## Finding the pressure that gives KMg4As2P (P4/mmm) a chosen mean nearest-neighbour distance

PBEsol calculations in Quantum ESPRESSO are used to find the pressure at which the mean nearest-neighbour distance of KMg4As2P (P4/mmm) equals 2.7360 Å to within 0.0030 Å. Runs are available at 0, 1, 2, 3 and 4 GPa and at no other settings.

The search opens with a run at 0 GPa, which gives 2.7537 Å. The value obtained so far is too high. Since pressure usually brings the atoms closer together, the next run uses 2 GPa, which gives 2.7198 Å. Fitting a straight line through the last two runs, we expect the target near 1.0 GPa. The closest setting available is 1 GPa, and there the result is 2.7355 Å. This is within the tolerance, so the search is complete.